The question is which of 14 crystals of space group C2/m has a Fermi velocity of 9.701 ×10⁵ m/s, within 0.400 ×10⁵ m/s. The Fermi velocity is calculated one candidate at a time with r2SCAN in VASP 6.6.1. The candidates and their mean nearest-neighbour distances, known from earlier calculations, are shown in the table below.

\begin{tabular}{lr}
\hline
candidate & mean nearest-neighbour distance (Å) \\
\hline
Ta2Cl & 2.6165 \\
InAgSb2 & 2.9844 \\
Zr2SiGe & 2.7241 \\
AlGa & 2.7989 \\
CoSi & 2.3055 \\
TiMo & 2.6020 \\
Al3Cu & 2.6615 \\
InAgSn2 & 3.0198 \\
HfNbRe2 & 2.7431 \\
AlNi & 2.4390 \\
Ta2I & 2.7317 \\
Cu3Pt & 2.5574 \\
NiCu & 2.4505 \\
NbRe2Mo & 2.7249 \\
\hline
\end{tabular}

Earlier results indicate a rule for crystals of space group C2/m. Those with a larger mean nearest-neighbour distance mostly show a higher Fermi velocity. The search relies on this rule.

We start with CoSi. The calculation gives 2.327 ×10⁵ m/s.

Too low, so we move to a larger mean nearest-neighbour distance. The candidate is Zr2SiGe, at 2.7241 Å. The calculation yields 4.118 ×10⁵ m/s.

The target is higher than this result. A candidate with a larger mean nearest-neighbour distance is therefore chosen. InAgSn2, at 3.0198 Å, gives 10.597 ×10⁵ m/s.

The target is estimated at a mean nearest-neighbour distance of about 2.9789 Å by a straight line through the last two points, and InAgSb2, with 2.9844 Å, is the closest remaining choice. It gives 9.752 ×10⁵ m/s.

The tolerance is met by this crystal. The search took four runs in total.